This search goes through 13 films with (0001) faces that contain zirconium looking for a work function of 4.32 eV (tolerance 0.04 eV). Each candidate is calculated on its own, using PBEsol in Quantum ESPRESSO. From earlier calculations we already know the mean nearest-neighbour distance for every candidate. Here they are:

| candidate | crystal structure | film | mean nearest-neighbour distance (Å) |
|---|---|---|---|
| Zr6SiCN2(0001) | – | 10 Å, Si at the surface | 2.27 |
| YZr(0001) | – | 11 Å, Zr at the surface | 3.18 |
| Zr3Nb2(0001) | – | 13 Å, Nb at the surface | 2.97 |
| Zr6BCN2(0001) | – | 10 Å, B at the surface | 2.23 |
| Zr(0001) | hcp | 15.4 Å | 3.07 |
| Zr3Ti2(0001) | – | 13 Å, Ti at the surface | 2.94 |
| Zr3N2(0001) | R-3c | 7.8 Å | 2.14 |
| Sc2Zr3(0001) | – | 13 Å, Sc at the surface | 3.09 |
| ZrCu2P2(0001) | P-3m1 | 6.1 Å | 2.30 |
| Zr3Al(0001) | P6_3/mmc | 10.0 Å | 2.96 |
| Zr3Hf(0001) | P6_3/mmc | 10.2 Å | 3.01 |
| Zr3CN(0001) | R-3 | 21.1 Å | 2.23 |
| Zr6CN2O(0001) | – | 10 Å, O at the surface | 2.19 |

In earlier results for films with (0001) faces that contain zirconium, those with a larger mean nearest-neighbour distance mostly showed a smaller work function. So we lean on the mean nearest-neighbour distance when choosing.

We started with Zr6BCN2(0001). Its work function comes out at 5.02 eV. Too high, so we chose Zr3Hf(0001), with a larger mean nearest-neighbour distance of 3.01 Å. It gives 4.34 eV. Good enough. Zr3Hf(0001) comes out at 4.34 eV, so we stop here after two runs.